# Finding a crystal with a set minimum optical phonon frequency among crystals of space group P3m1 that contain rhodium

This brief looks among 9 crystals of space group P3m1 that contain rhodium for one with a minimum optical phonon frequency of 125 cm⁻¹, with a tolerance of 2 cm⁻¹. Runs use SevenNet-0 in SevenNet, one candidate at a time. The mean atomic mass is already known for each candidate, as listed below.

| candidate | mean atomic mass (u) |
|---|---|
| Al3CoNiRh | 50 |
| AgRh2Ru | 104 |
| RhIr2Mo | 146 |
| Co2RhMo | 79 |
| Al3NiRhIr | 72 |
| Al3NiPtRh | 73 |
| Ni2RhMo | 79 |
| NiCuRh | 75 |
| PtRhRu2 | 125 |

Earlier results for crystals of space group P3m1 that contain rhodium show that those with a higher mean atomic mass mostly have a lower minimum optical phonon frequency. I use this to guide the choice. The search begins with Co2RhMo, with a minimum optical phonon frequency of 52 cm⁻¹. Below the target, so the next candidate should have a lower mean atomic mass. Al3NiRhIr, at 72 u, gives 91 cm⁻¹. That is too low, so I turn to a crystal with a lower mean atomic mass: Al3CoNiRh, at 50 u. It gives 124 cm⁻¹. The result is close enough to 125 cm⁻¹. I take this crystal as the answer.